For ZrHfSe4 (single layer), the biaxial strain in its plane is sought at which the band gap equals 0.313 eV to within 0.020 eV. The calculations use PBEsol in VASP. The runs are restricted to the settings 0, +1, +2 and +3 %. Intermediate values cannot be computed.

A first run is made at +3 %. It gives 0.676 eV. Since the first run was made at an extreme setting and returned a value that was too high, the search can continue in one direction only. The next run used +2 % and gave 0.567 eV. A straight line through the last two runs reaches the target at about −0.3 %. The nearest setting available is 0 %, which gives 0.324 eV. This value meets the tolerance, and no further runs are needed.